**Controlling the lattice parameter a of GaN (wurtzite) with the share of Ga replaced by Al: a worked exercise**

Exercise: find the share of Ga replaced by Al for which the lattice parameter a of GaN (wurtzite) equals 3.160 Å to within 0.004 Å. We use PBE, as implemented in VASP. The calculations are limited to the settings 0, 12.5, 62.5, 75 and 100 %.

Step 1: run at 100 %. The value is 3.129 Å. A first result below the target at the outermost setting leaves only one direction open. The search therefore turns to 75 % and finds 3.148 Å.

A linear estimate from the last two runs gives about 59 %. The nearest setting we can use is 62.5 %. There the value is 3.159 Å. The value matches the target within the tolerance. The search is complete after three runs.